Finding the pressure at which AlNi (CsCl type) has the desired elastic constant C11

This search concerns AlNi (CsCl type): which pressure brings its elastic constant C11 to 234.4 GPa, within 2.0 GPa? Each run is a calculation with PBEsol in Quantum ESPRESSO. The runs are restricted to the settings 0, 2.5, 5 and 7.5 GPa. Intermediate values cannot be computed.

The first run, at 0 GPa, gives 221.8 GPa. The first value, obtained at the extreme setting, falls short of the target. Only one side is left open, and the next run, with 2.5 GPa, gives 235.3 GPa. This is within the tolerance, and the search ends here.